We looked for the biaxial strain in the (001) plane at which Hf4CN3 (Cmmm) has a strain normal to the plane of -0.292 %, to within 0.060 %, using PET-MAD-S 1.6 in UPET. Runs were only possible at -1, -0.5, +0.5 and +1 %.

At -0.5 %, the first calculation gave 0.318 %. Because a crystal that is stretched in a plane usually gets thinner across it and the last result was too high, the next setting followed directly: +0.5 %. Its run gave -0.313 %. The value was within the tolerance, so we stopped after two runs. Interpolated between the runs, exactly -0.292 % would be reached at about +0.467 %.